Target: a lattice parameter b of 5.6538 Å (tolerance 0.0100 Å) for Ga2SbP (P-4m2), to be reached by adjusting the share of Sb replaced by As. Method r2SCAN, code unnamed. Runs are possible at 0, 33.3, 66.7 and 100 % only.

At 33.3 %, the result is 5.7012 Å.

This is above the target. One run does not show which way to go, so a second run is made at 66.7 %. It gives 5.6265 Å. No setting meets the tolerance. 33.3 % and 66.7 % are neighbours and bracket the target of 5.6538 Å, but neither result is close enough. The closest is 66.7 %, with 5.6265 Å. Linear interpolation between the two reaches 5.6538 Å at about 54 %.